**Search over thickness of a film with (001) faces for a target mean nearest-neighbour distance of CrAl2FeGe2 (P-4m2)**

The aim was to find the thickness of a film with (001) faces at which the mean nearest-neighbour distance of CrAl2FeGe2 (P-4m2) reached 2.511 Å, within 0.001 Å. Each run was a PBEsol calculation in Quantum ESPRESSO 7.5. Only 5.7, 11.5, 17.2 and 23 Å were available as settings for the runs.

At 5.7 Å, the first result was 2.562 Å. The value from the first run, made at the edge of the available settings, was too high. This left settings on one side only. 11.5 Å came next and gave 2.516 Å. The last step went the right way but not far enough, so the next run was at 23 Å, further on. It gave 2.508 Å. With the target between the values at 11.5 Å and 23 Å, the next setting was 17.2 Å, which gave 2.511 Å. This met the target within the tolerance. In all, four runs were made.